We look for a minimum direct gap of 3.514 eV, within 0.100 eV, among 14 crystals that contain niobium, calculating one candidate at a time with LDA in SIESTA 5.4.2. The crystal structures were relaxed beforehand with another method, r2SCAN. Here are the candidates with their known mean atomic mass:

| candidate | structure | mean atomic mass (u) |
|---|---|---|
| TaNbAl2O8 | P2 | 38.0 |
| NbSbO4 | Pna2_1 | 46.4 |
| Hf2NbIrO8 | Cmm2 | 64.2 |
| TaNbAg2O6 | R-3 | 58.6 |
| TaNbAg2O6 | R3 | 58.6 |
| NbN | I4_1md | 53.5 |
| Li2TaNbO6 | C2 | 38.4 |
| Nb2O5 | I4/mmm | 38.0 |
| Nb2O5 | Pmmn | 38.0 |
| Nb2O5 | Pbam | 38.0 |
| Y2TaNbO8 | P2 | 48.3 |
| NbCu3Se4 | I-42m | 74.9 |
| Ba2ScNbO6 | P4/mmm | 50.9 |
| K2TaNbO6 | Fm-3m | 44.8 |

In earlier results for crystals that contain niobium, the minimum direct gap mostly falls as the mean atomic mass rises, so a higher mean atomic mass points to a smaller minimum direct gap. This guides our choice. First comes Ba2ScNbO6: 0.636 eV. The result is below the target, so we move to a lower mean atomic mass. The crystal TaNbAl2O8, at 38.0 u, gives 3.472 eV. So this is the crystal we wanted, found after two runs.